## Search over pressure for a target volume per atom in Cr3C2 (Cmcm)

Using the unnamed code with PBEsol, we locate the pressure at which Cr3C2 (Cmcm) reaches a volume per atom of 8.44 Å³ to within 0.01 Å³. The available settings are limited to -2, 0, 0.3, 0.7, 1.5 and 10 GPa.

At 0 GPa, the first calculation yields 8.68 Å³. The current value is too high. Since pressure lowers the volume per atom, the next run uses 0.7 GPa and gives 8.66 Å³. A linear estimate from the last two runs places the target near 8.40 GPa. We run the closest available setting, 10 GPa, and obtain 8.44 Å³. This value is within the tolerance, which ends the search.